Finding the share of Ir replaced by Co at which Ir (fcc) reaches a target Young's modulus

The goal is a Young's modulus of 323 GPa for Ir (fcc), within 20 GPa, by adjusting the share of Ir replaced by Co. The runs below were done with PBEsol in VASP 6.6.1. Runs can be set up at 0, 25, 50, 75 and 100 %, but not at any setting other than these.

I started at 100 %, which gives 285 GPa. The first run used a setting at one end of the range, and its value came out too low. That leaves only the settings on one side, so the next run uses 75 %. It gives 377 GPa. The neighbouring settings 75 % and 100 % give results on either side of 323 GPa, but both miss the tolerance, and there is nothing in between to try. The better of the two is 100 %, with 285 GPa. Linear interpolation between them suggests the target would be reached at about 90 %.